**Dependence of the volume per atom of NbCrF6 (I4/mmm) on biaxial strain in the (001) plane**

This section finds the biaxial strain in the (001) plane giving NbCrF6 (I4/mmm) a volume per atom of 18.491 Å³, within 0.060 Å³, using PBE calculations in VASP. The data set contains runs at 0, +1.5, +3 and +4.5 % and at no other settings.

The search starts at 0 %, which gives 17.689 Å³.

Value so far: too low. Physically, stretching a crystal usually gives it more volume. The search therefore moves to +3 %, with the result 18.487 Å³.

The result matches 18.491 Å³ within the tolerance. The search ends after two runs.